Locating a crystal of specified ionisation energy among films that contain oxygen

The task is to find, among 14 films that contain oxygen, one with an ionisation energy of 9.3 eV to within 0.2 eV. Candidates are calculated one by one with PBE+D4 in VASP. The crystal structures had previously been relaxed with PBEsol. Earlier calculations give the band gap of every candidate, as set out in the following table.

```json
[
  {"candidate": "Au2O3(010)", "crystal structure": "Fdd2", "film": "9.6 Å", "band gap (eV)": 0.2},
  {"candidate": "Bi2TeO2(101)", "crystal structure": "I4/mmm", "film": "11.4 Å", "band gap (eV)": 0.6},
  {"candidate": "Bi2SeO2(101)", "crystal structure": "I4/mmm", "film": "11.1 Å", "band gap (eV)": 1.4},
  {"candidate": "SiO2(0001)", "crystal structure": "P3_221", "film": "7.3 Å", "band gap (eV)": 3.6},
  {"candidate": "CaSO4(110)", "crystal structure": "F-43m", "film": "6.0 Å", "band gap (eV)": 5.1},
  {"candidate": "CO2(001)", "crystal structure": "P4_12_12", "film": "4.2 Å", "band gap (eV)": 5.4},
  {"candidate": "GaInO3(0001)", "crystal structure": "R-3", "film": "4.7 Å", "band gap (eV)": 1.4},
  {"candidate": "MgZnO2(110)", "crystal structure": "P4/mmm", "film": "4.2 Å", "band gap (eV)": 1.3},
  {"candidate": "Na2LiN3O6(010)", "crystal structure": "Imm2", "film": "10.3 Å", "band gap (eV)": 2.4},
  {"candidate": "In2O3(110)", "crystal structure": "C2/m", "film": "12.7 Å", "band gap (eV)": 1.0},
  {"candidate": "KCaCO3F(11-20)", "crystal structure": "–", "film": "8 Å, O at the surface", "band gap (eV)": 3.9},
  {"candidate": "K3Ca3Se2C3O7F3(11-20)", "crystal structure": "–", "film": "8 Å, Se at the surface", "band gap (eV)": 2.8},
  {"candidate": "Bi2O3(010)", "crystal structure": "P2_1/c", "film": "12.1 Å", "band gap (eV)": 2.2},
  {"candidate": "K3Ca3C3S2O7F3(11-20)", "crystal structure": "–", "film": "8 Å, S at the surface", "band gap (eV)": 3.4}
]
```

Among films that contain oxygen, a larger band gap has mostly gone with a higher ionisation energy in earlier results, and the choice is guided by this.

1. The first candidate is KCaCO3F(11-20), with an ionisation energy of 5.7 eV.
2. The result falls short of the target. The next candidate is therefore CO2(001), whose band gap is larger at 5.4 eV, and it yields 9.2 eV.

This crystal meets the target within the tolerance and is the one sought, found after two runs.